We want to find the biaxial strain in the (0001) plane at which the minimum direct gap of Si3Ge3N8 (R3) reaches 2.806 eV, within 0.020 eV. To answer this, we run calculations with PBE in Quantum ESPRESSO 7.5. Our runs are limited to the settings -1, -0.5, 0, +0.5 and +1 %.

At 0 %, our first run yields 2.909 eV. Because the result is too high and one run gives no direction, we add a run at -0.5 %, which yields 2.993 eV. From a linear estimate based on the last two runs, we expect the target near +0.61 %. We run at +0.5 %, the closest available setting, and obtain 2.802 eV. The search stops here, with three runs in total, because this value matches 2.806 eV closely enough.